Target: band gap of 0.77 eV, within 0.06 eV, among 10 crystals that contain titanium. Method PBE, program GPAW 26.7.0, one candidate per run.

For reference, the mean nearest-neighbour distance of each candidate, known from previous calculations, is tabulated here.

```
candidate    structure  mean nearest-neighbour distance (Å)
HfTiSnN3          P3m1                                 2.21
TiIr         CsCl type                                 2.70
KTiPBr2          P-6m2                                 2.66
CaTiSeO2        P4/mmm                                 2.26
HfTiPb2O6         Imm2                                 2.05
HfTiSi8C10          Cm                                 1.91
Ti2PBr           P-6m2                                 2.55
Ti2PdPtSiGe       Pmm2                                 2.56
TiTaAl9W          Fmm2                                 2.70
HfTiO4            R-3m                                 2.11
```

The selection was guided by earlier results for crystals that contain titanium, according to which those with a larger mean nearest-neighbour distance mostly have a smaller band gap.

First run, HfTiO4: band gap 1.51 eV.

The value exceeds the target. A larger mean nearest-neighbour distance is chosen, that of CaTiSeO2 (2.26 Å), giving 0.81 eV.

With this result the search ends, since this crystal is the one being looked for.